The goal is a mean nearest-neighbour distance of 1.4575 Å for BN (P6_3/mmc), within 0.0020 Å. We change the biaxial strain in the (0001) plane and calculate the mean nearest-neighbour distance with LDA, using CP2K 2026.2. Only the settings -0.75, 0, +0.75 and +1.5 % can be used for the runs.

First we calculate at 0 %. This gives 1.4373 Å.

So far the result is too low. We use a known fact here: stretching a crystal usually moves its atoms apart. This points to +0.75 %, which gives 1.4481 Å.

From the last two runs, a straight line points to about +1.40 %. We use +1.5 %, the nearest available setting. The result is 1.4589 Å.

We are close enough to 1.4575 Å now, so we stop. In total we made three runs.